## Matching a chosen volume per atom within crystals with the half-Heusler structure

Which of 12 crystals with the half-Heusler structure has a volume per atom of 15.611 Å³, to within 0.400 Å³? The volume per atom is calculated with r2SCAN in VASP 6.6.1, one candidate at a time. The table lists the mean atomic mass of each candidate, which is already known.

```
candidate,mean atomic mass (u)
VFeSb,76
MgHgSb,116
TiGaAu,105
HfNF,70
MgAgSb,85
MgCdGe,70
ZrRhAs,90
NaAgO,49
VIrSi,90
HoPtSb,161
MnPtP,94
TaIrSn,164
```

In earlier results for crystals with the half-Heusler structure, the volume per atom was mostly larger where the mean atomic mass was higher. This rule, limited to crystals with the half-Heusler structure, informs the selection. For TiGaAu, the first candidate, the volume per atom is 18.459 Å³. Since the value is too high, MgAgSb is chosen for its lower mean atomic mass of 85 u. Its result is 22.960 Å³. MgAgSb does not follow the guide: its result is further off. Mean atomic mass alone does not decide the matter, and the search continues. Since the value is too high, NaAgO is chosen for its lower mean atomic mass of 49 u. Its result is 14.588 Å³. Below the target, so the search moves to a higher mean atomic mass. HfNF, with 70 u, gives 11.171 Å³. Against the rule of thumb, HfNF ends up further from the target. Clearly mean atomic mass is not the only factor. The search goes on. Since the value is too low, VFeSb is chosen for its higher mean atomic mass of 76 u. Its result is 15.880 Å³. Having found the crystal that meets the target, the search stops after five runs.